### Tuning the width of the top valence band of BeSe (zinc blende) by isotropic strain

We determine the isotropic strain for which the width of the top valence band of BeSe (zinc blende) equals 3.30 eV within 0.01 eV, and we do so by running PBE calculations in the unnamed code. We can only run the calculations at -3, -2.5, -2, -1, -0.5, 0, +1, +2, +2.5 and +3 %.

The search starts at 0 %, where the result is 3.20 eV. This is too low, and one run does not show which way to move, so we make a second run at −1 %. It gives 3.34 eV. Drawing a straight line through the last two results, we place the target at about −0.71 %. At −0.5 %, the nearest setting we can use, the result is 3.27 eV. Settings −1 % and −0.5 % sit next to each other, and their results enclose 3.30 eV. Neither one is close enough, so the search ends without a match. The nearest result comes from −0.5 % (3.27 eV). Interpolating linearly between them gives about −0.71 %.